Calculations with r2SCAN+D3(BJ), performed with VASP, are used to establish at which strain along [11-20] under uniaxial stress the minimum direct gap of Se (P3_221) comes to 0.67 eV within 0.01 eV. The structures used here had previously been relaxed with PBE+D3(BJ). The settings open to calculation are restricted to -1.6, -0.8, 0, +0.8 and +1.6 %.

A first calculation is made at -0.8 %, giving 0.64 eV.

The result lies below the target, and one run does not indicate the direction of change. A second run is therefore made at 0 %, giving 0.67 eV. The tolerance is thereby met, and no further runs are needed.